## A screen of crystals of space group P6_3/mmc for a given maximum zone-centre phonon frequency without LO shift

We look for a maximum zone-centre phonon frequency without LO shift of 448.56 cm⁻¹, within 20.00 cm⁻¹, among 15 crystals of space group P6_3/mmc. Each candidate is calculated separately. The method is MACE-MPA-0, the program MACE.

Below is the mean nearest-neighbour distance of each candidate, as found in earlier calculations.

```json
[
  {"candidate": "GaCuO2", "mean nearest-neighbour distance (Å)": 1.909},
  {"candidate": "VCu3", "mean nearest-neighbour distance (Å)": 2.599},
  {"candidate": "Hf4Al3C6", "mean nearest-neighbour distance (Å)": 2.158},
  {"candidate": "AlCuO2", "mean nearest-neighbour distance (Å)": 1.888},
  {"candidate": "Ta3RuC2", "mean nearest-neighbour distance (Å)": 2.284},
  {"candidate": "Lu2In3Co", "mean nearest-neighbour distance (Å)": 2.902},
  {"candidate": "LiH", "mean nearest-neighbour distance (Å)": 1.875},
  {"candidate": "Li9Pb4", "mean nearest-neighbour distance (Å)": 2.870},
  {"candidate": "LuTaN2", "mean nearest-neighbour distance (Å)": 2.247},
  {"candidate": "TlGeN2", "mean nearest-neighbour distance (Å)": 1.921},
  {"candidate": "LaZnPt2", "mean nearest-neighbour distance (Å)": 2.785},
  {"candidate": "Rh", "mean nearest-neighbour distance (Å)": 2.710},
  {"candidate": "SrGaSn", "mean nearest-neighbour distance (Å)": 2.945},
  {"candidate": "Li3P", "mean nearest-neighbour distance (Å)": 2.485},
  {"candidate": "Nb2AlC", "mean nearest-neighbour distance (Å)": 2.362}
]
```

Earlier results for crystals of space group P6_3/mmc show a pattern. Those with a larger mean nearest-neighbour distance mostly have a lower maximum zone-centre phonon frequency without LO shift. We use this to choose the next candidate.

We start with LiH. The result is 930.26 cm⁻¹. This is too high. So we pick a crystal with a larger mean nearest-neighbour distance: VCu3, with 2.599 Å. It gives 226.74 cm⁻¹. A linear estimate through the two most recent results gives a mean nearest-neighbour distance of about 2.371 Å. Of the candidates still available, Nb2AlC lies nearest at 2.362 Å, and its result is 536.89 cm⁻¹. The straight line through the last two results reaches the target at a mean nearest-neighbour distance of about 2.429 Å, and Li3P (2.485 Å) is closest among those left. It gives 437.75 cm⁻¹. With this crystal the search is complete.